## Searching among crystals of space group R-3m for a wanted density

Our question: among 11 crystals of space group R-3m, which one has a density of 4.338 g/cm³, to within 0.400 g/cm³? Each candidate is calculated separately with PBEsol in GPAW. Here is the mean atomic mass of each candidate, known before the search begins.

```
candidate,mean atomic mass (u)
Na2HCl,20.6
KNa4CuSb2,54.8
Nb7Pt6,140.1
SrMgSe2,67.5
HfTaC2,95.9
Si3C,24.1
NaTaP2,66.5
Ga2Te3,104.4
TlBiS2,119.4
TaMo3,117.2
Cs4HfPbCl12,74.6
```

Earlier results for crystals of space group R-3m show that those with a higher mean atomic mass mostly have a higher density. We can use this to guide our choice.

1. To begin, we take Na2HCl, which gives 1.885 g/cm³.
2. The result is below the target. Following the rule of thumb, we move to a higher mean atomic mass and choose KNa4CuSb2 (54.8 u), which gives 3.278 g/cm³.
3. If the mean atomic mass and the result were linked by a straight line, the target would sit at about 80.8 u. We choose Cs4HfPbCl12, whose mean atomic mass of 74.6 u is closest, and get 4.008 g/cm³.

This lies within the tolerance, so the search ends with this crystal.